Target: a band gap of 1.10 eV, within 0.07 eV, from a pool of 10 crystals that contain zinc. Each run covers one candidate, using PBE in CP2K. Structural relaxation was done separately, with PBEsol. Below, every candidate appears with its known mean atomic mass.

\begin{tabular}{lrr}
\hline
candidate & structure & mean atomic mass (u) \\
\hline
LaZn2 & P6/mmm & 90 \\
Zn5TeS4 & I-4m2 & 58 \\
Zn3CdS4 & P3m1 & 55 \\
ZnSiO3 & Ibam & 28 \\
Sc4ZnCdSe8 & C2 & 71 \\
Sc2Zn2CdPd & Amm2 & 73 \\
ZnGa4CdSe8 & C2 & 78 \\
MgZnHgSe3 & P3m1 & 88 \\
ZnGa4Ni & C2/m & 67 \\
ZnCoTe2 & P4/mmm & 95 \\
\hline
\end{tabular}

Among crystals that contain zinc, a higher mean atomic mass has mostly gone with a smaller band gap in earlier results, and the search uses this as a guide.

For Sc2Zn2CdPd, the first candidate, the result is 0.00 eV. Since the result falls short, the next pick has a lower mean atomic mass: Zn3CdS4 at 55 u, yielding 1.63 eV. A linear estimate based on the last two results gives a mean atomic mass of about 61 u. Of the remaining crystals, Zn5TeS4 is closest at 58 u, and its result is 1.08 eV. With this result, the crystal that was looked for is found after three runs.